Minimum direct gap of LiZnP (half-Heusler) as a function of pressure

The aim is to find the pressure at which LiZnP (half-Heusler) has a minimum direct gap of 2.69 eV to within 0.04 eV. Each run is a G0W0@PBE calculation in VASP. All structures were taken from an earlier relaxation with PBEsol. Runs are restricted to 0, 3, 6 and 12 GPa, with no intermediate settings possible.

The search begins at 0 GPa, with a result of 2.44 eV. Too low a value from the first run, made at the outermost setting, leaves one side to search. Running 6 GPa next yields 2.88 eV. A straight line through the last two runs reaches the target at about 3.4 GPa. The nearest available setting is 3 GPa, which gives 2.68 eV. This meets the target within the tolerance, which ends the search.